### Pressure as a control parameter for the lattice parameter a of GaBAs2 (R3m)

The lattice parameter a of GaBAs2 (R3m) was calculated with Quantum ESPRESSO 7.5 at the PBE level for several values of the pressure, until a value of 3.6439 Å was reached within 0.0080 Å. The search is limited to the values 0, 3, 6 and 12 GPa, at which calculations can be performed.

A first run at 3 GPa gave 3.6832 Å. The value obtained so far was too high. Since pressure usually shortens the lattice parameters, the search moved to 12 GPa, which gave 3.5760 Å.

From a straight line through the two most recent points, the target is expected at about 6.3 GPa. The run at 6 GPa, the nearest available setting, yielded 3.6421 Å. This is within the tolerance, and the search was therefore ended.